We look for the pressure at which Mg2TeS (P4/mmm) has a band gap of 1.541 eV. A deviation of up to 0.006 eV is accepted. Each run is an r2SCAN calculation with VASP. Runs are only possible at 0, 2, 4 and 8 GPa.

Starting point: 2 GPa. This gives 1.554 eV.

Too high so far. We do not yet know which way to move, so we test 0 GPa. This gives 1.523 eV. The target of 1.541 eV lies between the results for 0 GPa and 2 GPa. These two settings are neighbours. Neither result falls within the tolerance. The nearest is 2 GPa, at 1.554 eV. A linear estimate puts the matching setting at about 1.2 GPa.